## Screen of crystals of space group Pnma by effective electron mass

Among 12 crystals of space group Pnma, one with an effective electron mass within 0.03 mₑ of 0.34 mₑ is sought. Calculations with PBE+D3(BJ) in VASP 6.6.1 are run for one candidate at a time. For each candidate, the band gap is already known from earlier calculations:

```
candidate  band gap (eV)
GeF2               4.154
SbSeI              1.311
AsSI               1.256
Bi2Se3             0.871
BiSCl              1.803
P2Se3              0.336
Sb2SeS2            0.936
Sb2S3              1.200
BiSBr              1.902
SbSBr              1.623
AsPO4              4.616
BiSeI              1.460
```

The choice of candidates follows a pattern seen in earlier results for crystals of space group Pnma: a larger band gap mostly comes with a larger effective electron mass.

A first calculation for BiSCl yields an effective electron mass of 0.79 mₑ.

Since the value is above the target, a candidate with a smaller band gap is chosen: Bi2Se3, at 0.871 eV. Its result is 0.26 mₑ.

A straight line through the last two results puts the target at a band gap of about 1.012 eV. Of the remaining candidates, Sb2SeS2 comes nearest (0.936 eV), and it gives 0.38 mₑ.

After three runs, the search ends without a match. Judging from the computed results and the search rule, the band gap of the wanted crystal is expected to lie between 0.871 eV and 0.936 eV. No remaining candidate has a band gap in that interval. The closest result was that of Sb2SeS2, with 0.38 mₑ.